# A target effective hole mass among crystals that contain lead

Target: an effective hole mass of 0.379 mₑ, with a tolerance of 0.070 mₑ. Candidates: 13 crystals that contain lead. Each is calculated in turn with GLLB-SC in GPAW. All structures used here come from a prior relaxation with PBE+D3(BJ). Earlier calculations give the following values of minimum direct gap for the candidates:

```
candidate         minimum direct gap (eV)
CdPbSeS (P3m1)                        0.5
SnPbO2 (P4mm)                         2.5
HgPb2I6 (P3m1)                        2.3
CdPb2I6 (P3m1)                        3.3
Ca2SnPbF8 (P4mm)                      5.5
MgPbBr2Cl2 (Cm)                       5.6
PbBi4Te7 (P-3m1)                      0.7
SnPbI4 (P2/m)                         3.1
Ba2SnPbF8 (P4mm)                      5.6
ZnPbSeS (P3m1)                        0.6
SrPbPI (Pmm2)                         1.9
ZnPbI4 (P3m1)                         2.9
MgPbSeS (P3m1)                        0.9
```

Earlier results for crystals that contain lead show that those with a larger minimum direct gap mostly have a larger effective hole mass. We use this to guide the choice.

For ZnPbI4, the first crystal calculated, the effective hole mass is 0.788 mₑ. That result is too high, so a crystal with a smaller minimum direct gap comes next: SrPbPI, whose minimum direct gap is 1.9 eV. It gives 1.020 mₑ. The rule of thumb fails for SrPbPI, whose result moved away from the target. The minimum direct gap alone does not settle it, so we keep going. Since we are above the target, we move to a smaller minimum direct gap. ZnPbSeS, at 0.6 eV, gives 0.385 mₑ. This is the crystal we were looking for, so the search ends here.